Which of 10 crystals of space group Pm that contain nitrogen has a band gap of 4.575 eV, within 0.100 eV? The band gap is calculated with HSE03 in VASP, one candidate at a time. The crystal structures were relaxed beforehand with PBE.

The following table gives the known mean atomic mass of every candidate.

```
candidate  mean atomic mass (u)
Si5GeN8                    23.2
Al2GaBN4                   23.8
GaAl3N4                    25.8
Al2GaInN4                  36.8
YAlGa2N4                   38.9
ScAlGa2N4                  33.4
GeSn5N8                    55.6
Hf5GeN8                    76.9
AlGaIn2N4                  47.8
Al4AsP2N                   32.4
```

For crystals of space group Pm that contain nitrogen, earlier results suggest that a higher mean atomic mass usually comes with a smaller band gap, so the choice follows that trend.

We start with AlGaIn2N4, which gives 1.437 eV.

The result is below the target. The next candidate should have a lower mean atomic mass, and Al2GaBN4 (mean atomic mass 23.8 u) gives 4.623 eV.

The search ends with Al2GaBN4, which gives 4.623 eV, close enough to 4.575 eV. This took two runs.